We are looking among 12 crystals that contain gallium for one with a band gap of 2.09 eV, to within 0.10 eV. Each candidate is calculated separately with LDA in SIESTA 5.4.2. The crystal structures were relaxed beforehand with PBEsol, not with the method used for these values. For every candidate we already know the mean atomic mass. It is listed below.

```
candidate,structure,mean atomic mass (u)
ScAl3Ga2N6,Cm,29
Ga2AsP,P-4m2,61
GaCu2Si2B,P-6m2,44
GaCo4Ge3,R3,65
GaSbP2,Pmmn,63
GaN,rock salt,42
AlGaInSb3,Imm2,96
ScGa2InO6,P-3m1,40
GaCuO2,R-3m,41
GaInSb2,P-4m2,107
ScGaO3,R32,33
Al2GaInSb4,Cm,91
```

To pick candidates we lean on earlier results for crystals that contain gallium: those with a higher mean atomic mass mostly have a smaller band gap.

The first candidate is GaSbP2. Its band gap comes out as 0.00 eV. The result is below the target. We move to a lower mean atomic mass and pick ScAl3Ga2N6 (29 u), which gives 3.26 eV. A linear estimate from the last two results points to a mean atomic mass of about 41 u. The closest remaining candidate is GaCuO2, at 41 u. It gives 0.98 eV. The linear estimate says a mean atomic mass of about 35 u. We pick ScGaO3, whose mean atomic mass of 33 u is the closest available, and obtain 3.84 eV. From the two latest results, a straight line gives a mean atomic mass of roughly 38 u. Among those left, ScGa2InO6 is nearest with 40 u, and its result is 2.05 eV. This is close enough to the target of 2.09 eV, and the search ends with this crystal after five runs.